## Finding the biaxial strain in the (0001) plane at which Al2Co2Cu (R-3m) reaches a chosen volume per atom

To see at which biaxial strain in the (0001) plane Al2Co2Cu (R-3m) attains a volume per atom of 12.677 Å³, within 0.030 Å³, we run a sequence of calculations with EAM in LAMMPS. We should keep in mind that runs can only be made at the following settings: -3.6, -2.4, -1.2 and 0 %.

At -1.2 %, the starting point, the result is 13.050 Å³.

The value so far is too high. Since stretching a crystal usually gives it more volume, the next setting should lie on the side this indicates, and so we take -3.6 %, which gives 12.674 Å³.

This result is within the tolerance, so the search is finished.